The task is to find a crystal with a density of 10.50 g/cm³, within 0.40 g/cm³, among 10 crystals that contain platinum. The density of each candidate is computed separately with optB86b-vdW in VASP.

For all candidates, the mean atomic mass is available beforehand:

```
candidate,structure,mean atomic mass (u)
TaPt2,I4/mmm,190.4
Pt3Mo,I4/mmm,170.3
FeNiPt,P3m1,103.2
Ga2Cd3Pt3,Pmm2,132.7
Pt3Re,I4/mmm,192.9
Al2CuPt3,P4/mmm,117.1
ZrPtSe2S2,Pm,84.7
Co3Pt,Cu3Au type,93.0
Ni3Pt,Cu3Au type,92.8
VPt,P4/mmm,123.0
```

In earlier results for crystals that contain platinum, crystals with a higher mean atomic mass mostly have a higher density. This rule, which applies to crystals that contain platinum, directs the search. Start with TaPt2. The result is 19.48 g/cm³. This result is too high. A crystal with a lower mean atomic mass is tried next. That is FeNiPt, with a mean atomic mass of 103.2 u. It gives 13.30 g/cm³. The value exceeds the target, so the choice moves to a lower mean atomic mass. ZrPtSe2S2 (84.7 u) gives 6.49 g/cm³. A linear estimate based on the last two runs points to a mean atomic mass of about 95.6 u. Co3Pt, at 93.0 u, is the nearest remaining choice and gives 12.93 g/cm³. The line through the two most recent results reaches the target near a mean atomic mass of 89.9 u. We take Ni3Pt (92.8 u) and obtain 12.91 g/cm³. Result: no crystal found. The target was 10.50 g/cm³, and by the guiding rule the mean atomic mass of a suitable crystal should lie between 84.7 u and 92.8 u. None of the candidates not yet tried has mean atomic mass in this interval. The nearest value obtained was 12.91 g/cm³, for Ni3Pt.